A band gap of 2.22 eV, within 0.01 eV, was sought for CsRbH2 (P4/mmm) by varying the biaxial strain in the (110) plane. All runs were performed with PBEsol in VASP. The settings available for the runs are limited to -2.4, -1.2, 0, +1.2 and +2.4 %.

A first run was made at 0 % and gave 2.32 eV. As the value was too high and the direction of change was not yet known, a second run was made at +1.2 %. It gave 2.27 eV. A straight line through the last two runs reaches the target at about +2.4 %. The nearest available setting, +2.4 %, gave 2.22 eV. The target of 2.22 eV was thus met within the tolerance, and no further runs were made.